A target estimated Vickers hardness among crystals of two elements

The runs below search 15 crystals of two elements for one with an estimated Vickers hardness of 6.31 GPa, within 0.50 GPa. Candidates are taken in turn, and each is calculated with PET-OMat-S in UPET 0.3.1. For each candidate, the volume per atom is already available from earlier calculations and is collected in the table that follows.

```
candidate	volume per atom (Å³)
SiGe (P-6m2)	21.997
Si5Ge7 (P3m1)	22.266
SiGe4 (R-3m)	23.093
BSb (wurtzite)	18.350
Si5Sn3 (P-43m)	25.795
SiC4 (R-3m)	7.647
AlAs (zinc blende)	23.556
Ge3Sn (Cm)	26.956
Si5C (P3m1)	16.845
SiC (I2_12_12_1)	11.182
SnC3 (P-4m2)	10.392
GeSn (zinc blende)	29.994
Si7Sn (P-43m)	22.046
Si2Sn (I4_1/amd)	25.079
Si7Sn (Pm)	22.061
```

In earlier results for crystals of two elements, a lower estimated Vickers hardness mostly appears together with a larger volume per atom, and the search used this relation to decide which candidates to calculate.

The search begins with SiC4, and the calculation gives 38.92 GPa. Since the value lies above the target, the search moves to a larger volume per atom and takes Ge3Sn (26.956 Å³), which yields 4.97 GPa. A linear estimate from the last two results suggests a volume per atom of about 26.194 Å³. Among the crystals not yet calculated, Si5Sn3 is the closest, at 25.795 Å³, and its result is 5.73 GPa. Since the value lies below the target, the search moves to a smaller volume per atom and takes Si2Sn (25.079 Å³), which yields 5.94 GPa. With this the search ended, since this crystal meets the target of 6.31 GPa, after four runs in total.